**Finding the pressure that gives Li4MgGeO4 (C2/m) its target density**

This memo tracks a search: for Li4MgGeO4 (C2/m), what pressure brings the density to 3.52 g/cm³ within 0.01 g/cm³? Each run uses PET-OMat-S in UPET. The choice is restricted to the settings we can actually run, which are 0, 2.5, 5 and 7.5 GPa.

At 0 GPa, the first result is 3.23 g/cm³. So far the result is too low. We know that pressure raises the density, so that points to 5 GPa as the next setting. It gives 3.44 g/cm³. From the last two runs, a linear estimate lands at about 6.9 GPa. The closest setting we can use is 7.5 GPa. Result: 3.52 g/cm³. Good enough: it is inside the tolerance band around 3.52 g/cm³, so no further runs are needed.